# Screening of crystals of space group Cmm2 by effective hole mass

Target: effective hole mass of 0.39 mₑ, within 0.08 mₑ, among 11 crystals of space group Cmm2. Method r2SCAN, program unnamed, one candidate per run. For reference, the minimum direct gap of each candidate, known from previous calculations, is tabulated here.

```
candidate    minimum direct gap (eV)
SiGeSn2O8                       2.34
TaAu3Te2S2                      1.49
HfSiGe2O8                       3.11
ZnCd3Se2S2                      1.36
ZrHfTi2O8                       2.84
Ta2MoO8                         1.92
Si5GeSn2                        0.40
Mg2TaSb3O12                     2.71
SrZrAg2S4                       1.07
Zr2TiSiO8                       2.60
BaZrAg2Te4                      1.77
```

In earlier results for crystals of space group Cmm2, the effective hole mass is mostly larger where the minimum direct gap is larger. This was taken as a guide for the search among crystals of space group Cmm2. Starting with BaZrAg2Te4, an effective hole mass of 0.58 mₑ is obtained. To bring the value down, TaAu3Te2S2 is calculated (minimum direct gap 1.49 eV, smaller): 0.35 mₑ. The crystal sought is therefore this one. No further candidates were examined.